Selection of a crystal with a target bulk modulus from crystals of space group Cm

Among 12 crystals of space group Cm, the one with a bulk modulus of 124.21 GPa, within 5.00 GPa, was sought. The bulk modulus was calculated for one candidate at a time with PBEsol in the unnamed code.

The candidates are listed below together with their mean nearest-neighbour distance, as determined in earlier calculations.

```
candidate     mean nearest-neighbour distance (Å)
In7AsP6                                     2.550
Zr4Si3Ge5                                   2.627
Al2BSb2As                                   2.287
KLi3Tl2I3Br3                                2.972
W2PN3                                       1.724
Sc2NbSbO8                                   1.942
Al3SbAsP                                    2.435
Cu2HgSiSeS3                                 2.250
MgZnCdO3                                    2.003
NaYSeS                                      2.792
In3Ag3TeSe5                                 2.743
ZnBe2CdTe4                                  2.499
```

Among crystals of space group Cm, a larger mean nearest-neighbour distance has been found in earlier results to go mostly with a lower bulk modulus, and the choice of candidates was guided accordingly.

The calculation for KLi3Tl2I3Br3, taken first, gave 20.39 GPa. A crystal with a smaller mean nearest-neighbour distance was needed after this low value, and Al3SbAsP, at 2.435 Å, was calculated, giving 69.18 GPa. According to a linear estimate, a mean nearest-neighbour distance of about 1.829 Å is required. The nearest candidate left is W2PN3, at 1.724 Å, which gave 299.37 GPa. The two most recent results, joined by a straight line, point to a mean nearest-neighbour distance of roughly 2.265 Å. Cu2HgSiSeS3, with 2.250 Å, is the nearest remaining candidate, and its calculation gave 80.33 GPa. Too low a result led to the choice of a crystal with a smaller mean nearest-neighbour distance, namely MgZnCdO3 (2.003 Å), which yielded 121.27 GPa. This crystal is thus the one that was looked for, and no further candidates were calculated.